Using LAK in VASP 6.6.1, I calculate the effective electron mass of 12 crystals of space group R-3m one by one until one comes to 0.28 mₑ, within 0.03 mₑ.

The table below lists the minimum direct gap of each candidate, taken from earlier calculations.

```
candidate,minimum direct gap (eV)
Sr3P2O8,6.61
Sc2Al2InN5,2.92
In3BN4,0.86
ZrHfO4,4.18
HfTiO4,2.33
K4CdAs2,1.08
HfSiO4,2.34
NaAgCl2,3.46
CsPt2Se3,1.27
CsPt2S3,1.54
Li4BrN,2.64
CsPt2Te3,0.81
```

Among crystals of space group R-3m, earlier results show that a larger minimum direct gap mostly comes with a larger effective electron mass. So I use the minimum direct gap to decide which candidate to try.

My first calculation is for HfTiO4, which gives 1.25 mₑ. The result is above the target. I therefore choose CsPt2Te3, with a smaller minimum direct gap of 0.81 eV, and get 0.28 mₑ. With this result I have found the crystal I was looking for.